**The biaxial strain in the (0001) plane at which ZnSnO3 (R32) reaches the wanted mean nearest-neighbour distance**

The question was at which biaxial strain in the (0001) plane the mean nearest-neighbour distance of ZnSnO3 (R32) reaches 2.0241 Å, to within 0.0020 Å. I've tried to answer it with PBE calculations in VASP 6.6.1. We can run at -3.6, -2.4, -1.2 and 0 %, but not at anything in between or beyond those.

I started at 0 %, which gave 2.0557 Å. So far the value had come out too high. As stretching a crystal usually moves its atoms apart, the sensible next step was −2.4 %, and that run gave 2.0343 Å. A linear estimate from the last two points puts the target at roughly −3.5 %, so the next run was at −3.6 %, the closest available setting, giving 2.0248 Å. That falls within the tolerance, so no further runs were needed.

Below is a summary of each run mentioned above, kept in the order I ran them.

```
strain (%)  mean nearest-neighbour distance (Å)
0                                        2.0557
−2.4                                     2.0343
−3.6                                     2.0248
```